For TaNbO4 (Cmmm), we want a volume per atom of 11.245 Å³ (within 0.040 Å³) and ask which pressure gives it. Calculations with PBEsol in Quantum ESPRESSO 7.5 were used to find out. Only the settings 0, 5, 10 and 20 GPa were possible for the runs.

The first run, at 0 GPa, gives 11.670 Å³. Since pressure lowers the volume per atom and our value was too high, it made sense to try 5 GPa next. That run gave 11.458 Å³.

The linear estimate from the last two runs is about 10.0 GPa. We used 10 GPa, the nearest available setting, which gives 11.265 Å³. The result at 10 GPa, 11.265 Å³, is within the tolerance, so 10 GPa is our answer. The search took three runs.